We want the biaxial strain in the (110) plane at which LuS (rock salt) has a density of 9.294 g/cm³, within 0.020 g/cm³. To find it, runs are made with PBEsol in VASP 6.6.1. Runs are possible at -3, -2, -1 and 0 % and at no other settings.

The first run, at -2 %, gives 9.403 g/cm³. The value so far is too high. Since stretching a crystal usually lowers its density, the next setting to try is 0 %, which gives 9.198 g/cm³. From the last two runs, a linear estimate places the target near -0.9 %. The run at -1 %, the nearest available, yields 9.295 g/cm³. The result falls within the tolerance, so no further runs are needed. In all, three runs were made.